This section determines the biaxial strain in the (001) plane that gives ZrSiS (P4/nmm) a mean nearest-neighbour distance of 2.568 Å, within 0.004 Å, from MACE-MPA-0+D3(BJ) calculations in MACE 0.3.16. The available settings are limited to -2.4, -1.2, 0, +1.2 and +2.4 %.

At 0 %, the first calculation yields 2.591 Å. The current value is too high. Since stretching a crystal usually moves its atoms apart, the next run uses -2.4 % and gives 2.548 Å.

From a straight line through the two most recent runs, the target lies at roughly -1.3 %. At -1.2 %, the closest available setting, we find 2.569 Å. The result meets the target of 2.568 Å within the tolerance, so the search stops after three runs.